We look for the biaxial strain in the (001) plane that brings the density of Al2Ga3InN6 (Cm) to 5.40 g/cm³, within 0.01 g/cm³, calculating each setting with PET-MAD-S 1.6 in UPET. We can only run the calculations at -0.5, 0, +0.5 and +1 %.

The search opens with a run at 0 %, which gives 5.47 g/cm³. Because stretching a crystal usually lowers its density and the current value is too high, the next setting to try is +0.5 %. This yields 5.43 g/cm³.

The linear estimate from the last two runs puts the target near +0.87 %. We run at +1 %, the closest setting available, and get 5.40 g/cm³. This is within the tolerance, so the search ends here.